Among 15 crystals that contain arsenic, we look for a volume per atom of 25.56 Å³. A deviation of up to 0.70 Å³ is accepted. Candidates are calculated one by one with LDA, using CP2K 2026.2. For every candidate, we already know the mean atomic mass:

| candidate | structure | mean atomic mass (u) |
|---|---|---|
| Al5InSb5As | Pm | 77.8 |
| CuBiAsCl | P3m1 | 95.7 |
| Sb4As3I3 | C2/m | 109.3 |
| SbAs3 | Pm | 86.6 |
| Ca3Ag3As2P | P-6 | 69.4 |
| B3AsO6 | C2 | 20.3 |
| Al3GaSb2AsP | Pm | 62.5 |
| BAsC2 | Pmm2 | 27.4 |
| InAs | P4/nmm | 94.9 |
| Ga3AsN2 | I-4m2 | 52.0 |
| Al4SbAs3 | Pm-3m | 56.8 |
| GaAlAs2 | P3m1 | 61.6 |
| AlIn2As2N | Imm2 | 70.1 |
| AlInAs2 | I-42d | 72.9 |
| MnAs | zinc blende | 64.9 |

For crystals that contain arsenic, a higher mean atomic mass mostly means a larger volume per atom. We use this to choose the next candidate. The search begins with AlIn2As2N, which gives 20.62 Å³. Below the target. Next candidate: SbAs3, with a higher mean atomic mass of 86.6 u. Result: 22.87 Å³. A straight line through the last two results reaches the target at a mean atomic mass near 106.3 u. The closest candidate still left is Sb4As3I3 (109.3 u), which gives 29.30 Å³. A straight line through the last two results puts the target at a mean atomic mass of about 96.1 u. Of the remaining candidates, CuBiAsCl comes nearest (95.7 u). It gives 25.90 Å³. So this is the crystal we were looking for.